Among 10 crystals that contain nickel, one with a mean nearest-neighbour distance of 2.35 Å, within 0.03 Å, was sought. Each candidate was calculated in turn with PBE in CP2K. The table below gives the known mean atomic mass of each candidate.

\begin{tabular}{lr}
\hline
candidate & mean atomic mass (u) \\
\hline
CaNiBN (P4/nmm) & 31 \\
YNi (Pnma) & 74 \\
Zn2GaInNi4 (Pmmm) & 69 \\
LiNiClO6 (P312) & 22 \\
ZrCo2NiGe4 (Pm) & 70 \\
Ni2AgSn (Heusler) & 86 \\
Ni3RuSi8 (C2/m) & 42 \\
ZnNiAuPd (F-43m) & 107 \\
TiNi2Au (Heusler) & 91 \\
NiTe (NiAs type) & 93 \\
\hline
\end{tabular}

The choice of the next candidate was guided by earlier results for crystals that contain nickel: in these, a higher mean atomic mass was mostly found together with a larger mean nearest-neighbour distance.

1. TiNi2Au was taken as the first candidate. Its mean nearest-neighbour distance was 2.61 Å.
2. The result was above the target, and the next candidate was chosen with a lower mean atomic mass. This was ZrCo2NiGe4 (70 u), which gave 2.43 Å.
3. A linear estimate from the last two results placed the target near a mean atomic mass of 61 u. The closest remaining candidate was Zn2GaInNi4, at 69 u, which gave 2.54 Å.
4. The result for Zn2GaInNi4 moved away from the target, against the rule of thumb, so the mean atomic mass was not all that mattered. The search continued. Since the value was too high, CaNiBN was calculated next, as its mean atomic mass of 31 u was lower. The result was 1.85 Å.
5. This was too low, so a crystal with a higher mean atomic mass came next: Ni3RuSi8, with a mean atomic mass of 42 u. It gave 2.36 Å.

This crystal satisfied the target within the tolerance, and no further candidates were checked.